We look for the strain along [001] under uniaxial stress that brings the mean nearest-neighbour distance of Cd8Se3S5 (Pm) to 2.5468 Å (tolerance 0.0005 Å), calculating with Stillinger-Weber in LAMMPS 22 Jul 2025. Runs are restricted to -0.5, 0, +0.5 and +1 %, and no other settings can be requested.

At 0 %, the calculation gives 2.5433 Å.
So far the result is too low. It is known that stretching a crystal usually moves its atoms apart, so +1 % is the next setting to try. It gives 2.5492 Å.
A straight line through the two latest runs hits the target near +0.59 %, so the next run is at +0.5 %. It gives 2.5470 Å.
With this result inside the tolerance, the search is complete.